### Finding the shear strain between [001] and [110] that gives VRu (CsCl type) a chosen mean nearest-neighbour distance

The aim here is to find the shear strain between [001] and [110] at which the mean nearest-neighbour distance of VRu (CsCl type) reaches 2.59 Å, to within 0.01 Å. This was done with calculations using TPSS in VASP. The calculations were limited to the settings 0, +1.8, +3.6 and +5.4 %. Any answer therefore refers to one of these values rather than to a point in between.

The first run, at +3.6 %, gives 2.54 Å. Since this is too low and a single run gives no direction, a second run followed at 0 %, giving 2.59 Å. This is close enough to 2.59 Å to meet the tolerance, and so the search ended.